### The formation energy of crystals of four elements and the search for a given value

I searched 10 crystals of four elements for a formation energy of -1.80 eV/atom, allowing 0.09 eV/atom. The calculations were made with PBEsol in VASP, one candidate after another.

Each candidate's mean atomic mass, known in advance, is given below:

| candidate | mean atomic mass (u) |
|---|---|
| Na3Li2ReO6 (C2) | 30.4 |
| Ba6AsPN2 (Fm-3m) | 95.8 |
| AlInSbN (Pmm2) | 69.4 |
| Sr2Y2P2C (P-6m2) | 61.0 |
| Ca2Mg2CdO5 (Immm) | 32.1 |
| Cd6TeSe2S3 (P2/m) | 88.0 |
| Ti2SnPbO6 (I4mm) | 51.8 |
| SrHfBi2Sb4 (P4/mmm) | 146.4 |
| AlSb2AsP2 (I-4m2) | 67.9 |
| Li2AlPTe (P4/mmm) | 39.9 |

The search was guided by a trend seen in earlier results for crystals of four elements, namely that a higher mean atomic mass mostly comes with a higher formation energy.

The first calculation, for Li2AlPTe, gave -0.53 eV/atom. As the value was too high, I moved to Na3Li2ReO6, whose mean atomic mass of 30.4 u is lower. It gave -1.84 eV/atom. This crystal is therefore the one sought, found after two runs.